# Crystals that contain gallium: search for a given mean nearest-neighbour distance

Goal: find among 15 crystals that contain gallium a crystal whose mean nearest-neighbour distance is 2.393 Å, within 0.010 Å. Each candidate was calculated separately with r2SCAN+D3(BJ) in GPAW.

For each candidate, the mean atomic mass was known beforehand:

<table>
<tr><th>candidate</th><th>mean atomic mass (u)</th></tr>
<tr><td>Ga4TeSe3 (P2/m)</td><td>80.4</td></tr>
<tr><td>ZnGa2S4 (I-4)</td><td>47.6</td></tr>
<tr><td>GaBi5Te5Se4 (P3m1)</td><td>137.9</td></tr>
<tr><td>Al3Ga5Se8 (P3m1)</td><td>66.3</td></tr>
<tr><td>Ga2AsP (P3m1)</td><td>61.3</td></tr>
<tr><td>Ga3CuP2S2 (P-4m2)</td><td>49.8</td></tr>
<tr><td>GaSe (P-6m2)</td><td>74.3</td></tr>
<tr><td>GaIn2SeS3 (P3m1)</td><td>67.8</td></tr>
<tr><td>GaS (P-6m2)</td><td>50.9</td></tr>
<tr><td>Ga4Se3S (Cm)</td><td>68.5</td></tr>
<tr><td>GaTlAsP (Pmm2)</td><td>95.0</td></tr>
<tr><td>Ga4SeS3 (Cm)</td><td>56.8</td></tr>
<tr><td>Ga2BiAs (P-4m2)</td><td>105.8</td></tr>
<tr><td>Ga2AsP (P-4m2)</td><td>61.3</td></tr>
<tr><td>GaN (NiAs type)</td><td>41.9</td></tr>
</table>

For crystals that contain gallium, earlier results indicated that the mean nearest-neighbour distance is mostly larger where the mean atomic mass is higher. The choice was guided by this.

A first calculation for GaSe gave 2.445 Å. Since the result was too high, we chose Al3Ga5Se8, with a lower mean atomic mass (66.3 u). Its result was 2.450 Å. The result for Al3Ga5Se8 moved away from the target, against the rule of thumb, so the mean atomic mass was not all that counted. The search went on. Since the result was too high, we chose Ga4SeS3, with a lower mean atomic mass (56.8 u). Its result was 2.355 Å. The result fell short of the target, so we went to Ga2AsP (P3m1), whose mean atomic mass of 61.3 u is higher. It gave 2.388 Å. The result was within the tolerance, and the search ended with this crystal.